We seek a crystal with a minimum optical phonon frequency of 31.2 cm⁻¹, within 2.0 cm⁻¹, among 8 crystals of space group P-43m. Each candidate is calculated in turn with WC, using SIESTA.

The table below lists the candidates together with their mean atomic mass, which is already known.

```
candidate  mean atomic mass (u)
Zn3PbTe4                  114.2
Nb4GeC3                    60.0
AlIn3P4                    61.9
VCu3Te4                    94.0
VCu3S4                     46.2
Si3Bi4                    131.5
Ta4GeC3                   104.1
VCu3Se4                    69.7
```

Earlier work on crystals of space group P-43m links the mean atomic mass to the minimum optical phonon frequency inversely. Where the mean atomic mass is higher, the minimum optical phonon frequency mostly falls. This guides the selection.

1. The first candidate is VCu3Te4. Its minimum optical phonon frequency comes out as 49.6 cm⁻¹.
2. The result is above the target. Moving to a higher mean atomic mass leads to Zn3PbTe4, whose mean atomic mass is 114.2 u. The calculation gives 30.3 cm⁻¹.

This crystal meets the target of 31.2 cm⁻¹ within the tolerance. Two runs were needed in total.